This section describes a search over 11 crystals of four elements. The target is a Debye temperature of 221.7 K, with a tolerance of 20.0 K, and each Debye temperature is computed with MACE-MPA-0 in MACE, one candidate at a time.

Each candidate's mean atomic mass is already available and is shown in the table.

```
candidate	structure	mean atomic mass (u)
MgAl4PbO8	F-43m	33
RbK3Sn2I12	P1	109
Ge3PbTeSe3	P4/mmm	99
ScGa3In2N6	P31m	47
Ba2TiRuO6	C2/m	52
ScAl2InO6	R32	31
CaCdC2O6	P2_1/c	27
Ti2MnZnO6	R3	31
Mg2In2HgPb	Pm	114
TiAl3Co3W	R-3m	61
ZrHf2Sn3N8	P1	65
```

In crystals of four elements, as earlier results show, the Debye temperature mostly decreases as the mean atomic mass becomes higher. This served as our guide in the search.

We start with TiAl3Co3W, which gives 418.7 K.

The result is above the target. We therefore pick Ge3PbTeSe3, whose mean atomic mass is higher at 99 u, and obtain 232.3 K.

This crystal therefore meets the requirement, which completes the search after two runs.